We seek the pressure at which GaInSb2 (R3m) has a lattice parameter a of 4.375 Å, to within 0.006 Å, and we use r2SCAN in the unnamed plane-wave code to find it. The setting must come from the list 0, 1, 2 and 4 GPa, as these are the only values at which a run is possible.

We start the search at 2 GPa, which gives 4.429 Å. So far the value is too high. Given that pressure usually shortens the lattice parameters, the search turns to 4 GPa, where the calculation yields 4.378 Å. The value falls within the tolerance, which concludes the search.